The task here is to find the pressure at which Cu (fcc) has a change in volume per atom of -2.383 %, allowing 0.300 % either way. The calculations use rSCAN in GPAW. The settings at which I am able to carry out runs are 2.5, 5, 7.5 and 10 GPa.

The first run, at 7.5 GPa, gives -4.157 %.
The value is too low. With only one run I cannot tell in which direction to move, so I try 10 GPa next and obtain -5.340 %.
The value moved away from the target. Going the other way, to 5 GPa, I get -2.883 %.
The change was in the right direction, though not large enough. A run further on, at 2.5 GPa, yields -1.504 %.
Between the neighbouring settings 2.5 GPa and 5 GPa the result passes -2.383 %, but neither of them comes within the tolerance. Of the two, 5 GPa is closer, giving -2.883 %. If I draw a straight line between them, it meets the target at roughly 4.1 GPa.